For InAs (wurtzite), a lattice parameter a of 4.2790 Å is wanted, within 0.0040 Å. The pressure that gives it is found from PBE calculations in GPAW 26.7.0. Runs are possible only at 0, 1, 2 and 3 GPa.

The search is started at 2 GPa. The result is 4.3016 Å. 3 GPa is chosen next. The reason is that the current value is too high and pressure usually shortens the lattice parameters. The run at 3 GPa gives 4.2777 Å.

The result is close enough to 4.2790 Å, and the search is complete. An interpolation between the runs places exactly 4.2790 Å at about 2.95 GPa.